The electronic permittivity of SiO2 (P3_221) should come to 2.450, within 0.006. I search over the biaxial strain in the (0001) plane, with PBE in VASP 6.6.1. Only -2.4, -1.2, 0, +1.2 and +2.4 % can be computed, so I stay with those.

I begin with 0 % and get 2.418. That is below the target. I cannot yet tell the direction, so I run +1.2 % as well. Result: 2.392. The last two points, joined by a straight line, put the target near -1.5 %. Closest available: -1.2 %. It gives 2.447. This result is within the tolerance, so no further runs are needed.